We are given 16 crystals that contain phosphorus. We look for one whose mean nearest-neighbour distance equals 2.42 Å to within 0.01 Å. Each candidate is calculated separately with PET-OMAD-S in UPET. Each candidate's mean atomic mass is given below. These values are known before the search begins.

```
candidate          mean atomic mass (u)
TaAsP (P2/c)                         96
In5AsP4 (Cm)                         77
Ba2ZrHfP4 (P4mm)                     84
Nb2AsP (Pc)                          73
Ga7Sb3P4 (R3)                        70
HfMoPC (P3m1)                        79
AlGa2P3 (C222)                       43
Al2GaP3 (Cc)                         36
CdSnAsP (R3m)                        84
AlGa6As5P2 (Cm)                      63
AlIn4As4P (Cm)                       82
Al2Ga3AsP4 (R3m)                     46
Al3InP4 (P3m1)                       40
AlGa2InAs2P2 (Pm)                    62
SrCa2P2O8 (R-3m)                     28
Li5PS4Cl2 (Amm2)                     22
```

Among crystals that contain phosphorus, a higher mean atomic mass mostly goes with a larger mean nearest-neighbour distance. This is known from earlier results. It helps us choose the next candidate.

The first candidate is Nb2AsP. Its mean nearest-neighbour distance comes out as 2.55 Å. Too high. Next comes AlGa2InAs2P2, with a lower mean atomic mass of 62 u. It yields 2.42 Å. The value matches the target within the tolerance. This crystal is the one sought, found after two runs.